The aim is to identify, among 9 crystals that contain sulfur, a crystal with an electronic permittivity of 9.6 within 0.2, calculating the electronic permittivity of one candidate after another with PBEsol in VASP.

Earlier calculations have already provided the band gap of every candidate, summarised in the table that follows.

\begin{tabular}{lrr}
\hline
candidate & structure & band gap (eV) \\
\hline
CuAg2C3S3N3 & Cm & 2.04 \\
Be2SeS & I-42d & 2.61 \\
Mg2CdS3 & I-4m2 & 2.36 \\
YAgS2 & P3m1 & 1.95 \\
CaCu2SiSeS3 & Cm & 1.44 \\
CuCSN & R3m & 2.11 \\
CsBiS2 & R-3m & 1.22 \\
Li4SO & P4/mmm & 2.61 \\
Ag3AsS3 & R3c & 0.82 \\
\hline
\end{tabular}

Earlier results for crystals that contain sulfur show that those with a larger band gap mostly have a lower electronic permittivity, and this guides the choice of candidates.

The search opens with CsBiS2, for which the result is 8.0.

To bring the result up, a crystal with a smaller band gap is needed, and Ag3AsS3, with a band gap of 0.82 eV, gives 9.7.

The value is close enough to the target of 9.6, so the search ends with this crystal.